**Pressure and the density of AlAs (zinc blende)**

At which pressure does the density of AlAs (zinc blende) reach 3.734 g/cm³, within 0.005 g/cm³? Calculations with r2SCAN in GPAW answer this. Only the settings 0, 0.5, 1, 1.5 and 2 GPa are available for runs.

At 0 GPa, the first run yields 3.687 g/cm³.

A value that is too low calls for a change of setting. Since pressure raises the density, the change went toward 1 GPa. This gave 3.735 g/cm³.

This is close enough to the target of 3.734 g/cm³. The search stops here.